Matching of a target band gap within a set of crystals of 5 elements

Among 13 crystals of 5 elements, the one with a band gap of 4.214 eV, within 0.200 eV, is sought. The band gap is calculated for one candidate at a time with PBE in CP2K. Structural relaxation was carried out with PBEsol before the calculations reported here. The candidates are listed below together with their mean atomic masses, which are known in advance.

```
candidate,mean atomic mass (u)
Sc2Nb2Al3GaSb4 (Cm),76
ZrHfSiGeO8 (P2),42
K8ZnHgAs2P2 (Pm),56
LaTiAlSnO6 (F-43m),43
TaNbAl2Pb4O12 (I4/mmm),67
SiGeSnPbO8 (Imm2),46
Hf2TiCo3SiGe2 (Pm),84
ZrHfTi2Si4Ge4 (C2),64
ScZrHf3AlN2 (P3m1),91
Sc2Nb2AlGa3Sb4 (Cm),83
YSc3Ga3In2N9 (P31m),44
BaSrZrSnO6 (P4/mmm),53
NaLiAl2Si4O12 (C2),19
```

Among crystals of 5 elements, earlier results indicate that the band gap is mostly smaller where the mean atomic mass is higher. This trend was used in selecting candidates. The calculation for Sc2Nb2Al3GaSb4, chosen as the first candidate, gives 0.000 eV. With the result below the target, ZrHfSiGeO8 is selected next for its lower mean atomic mass of 42 u. This yields 4.216 eV. As this value lies within the tolerance of the target, the search among the crystals was concluded with this candidate.